We look for the biaxial strain in the (001) plane that brings the density of BaSrRu2O6 (Imm2) to 6.548 g/cm³, with a tolerance of 0.010 g/cm³. Each run uses MACE-MPA-0 in MACE 0.3.16. You can run the calculation only at 0, +0.8, +1.6 and +2.4 %.

Run one uses 0 % and returns 6.677 g/cm³. The current value is too high. From physics we know that stretching a crystal usually lowers its density, so +1.6 % is the sensible next choice. It yields 6.569 g/cm³.

The last step went the right way but not far enough, so the next run goes further, to +2.4 %. It gives 6.514 g/cm³. The target of 6.548 g/cm³ lies between the results for +1.6 % and +2.4 %, which are neighbours among the available settings. Neither result falls within the tolerance, so the search ends without a match. The closest is +1.6 % with 6.569 g/cm³, and linear interpolation puts the target at about +1.91 %.

The table below lists every run described above, in the order in which they were made.

| strain (%) | density (g/cm³) |
|---|---|
| 0 | 6.677 |
| 1.6 | 6.569 |
| 2.4 | 6.514 |